**Finding the share of Sc replaced by Sb that gives Sc2Te3 (single layer) a chosen mean nearest-neighbour distance**

The question is which share of Sc replaced by Sb brings the mean nearest-neighbour distance of Sc2Te3 (single layer) to 2.9388 Å within 0.0080 Å. It is answered by runs with PET-OMAD-S in UPET 0.3.1. Runs are possible only at 0, 25, 62.5, 75 and 100 %.

At 62.5 %, the first calculation gives 2.9053 Å. This is below the target. To learn which way to go, a second run is made at 0 %. It gives 2.8530 Å.

That moved away from the target. So the search turns to the other side, at 75 %, which gives 2.9436 Å. This lies within the tolerance. The search ends after three runs.